# Finding a target ionisation energy among films that contain tantalum

We search among 10 films that contain tantalum for one with an ionisation energy of 7.906 eV within 0.100 eV, computing one candidate after the other with LDA in SIESTA. A relaxation with PBEsol provides the crystal structures used here. For each candidate, the table gives the band gap known from earlier calculations.

```
candidate         crystal structure    film  band gap (eV)
Ta3N5(001)                     Cmcm  15.4 Å           1.06
Ta2O5(010)                     Pmmn   6.5 Å           1.71
TaInO4(001)                    P2/c   5.2 Å           2.59
TaAlO4(100)                    C2/m  11.6 Å           3.75
MgTa2O6(001)               P4_2/mnm   4.6 Å           1.48
TaNbAg2O6(11-20)                R-3   5.5 Å           2.27
Li4TaAlO6(010)                 Amm2  10.3 Å           3.13
TaNO(100)                      C2/m  12.4 Å           2.10
LiTaO3(11-20)                   R3c   7.7 Å           2.95
YTaO4(010)                     P2/c   5.4 Å           4.55
```

Earlier results for films that contain tantalum show that those with a larger band gap mostly have a higher ionisation energy. We use this to guide the choice.

First we compute Ta3N5(001) and find an ionisation energy of 4.821 eV. The result falls short of the target. Next comes TaAlO4(100), whose band gap is larger at 3.75 eV, and it yields 7.843 eV. That matches the target 7.906 eV within the tolerance, and the search stops at this crystal after two runs.